Biaxial strain in the (001) plane and the strain normal to the plane of Si3GeO8 (Cmmm)

Sought here is the biaxial strain in the (001) plane at which Si3GeO8 (Cmmm) attains a strain normal to the plane of −1.087 %, within 0.100 %, as calculated with rigid-ion Morse in LAMMPS. Calculations can only be run at -1.6, -0.8, +0.8 and +1.6 %.

Starting at +0.8 %, the calculation yields −0.593 %.

It is known that a crystal that is stretched in a plane usually gets thinner across it. As the current value is too high, the next setting is +1.6 %, and it gives −1.135 %.

That is close enough to −1.087 %, so the search stops after two runs.

For exactly −1.087 %, interpolation between the runs suggests a setting of about +1.529 %.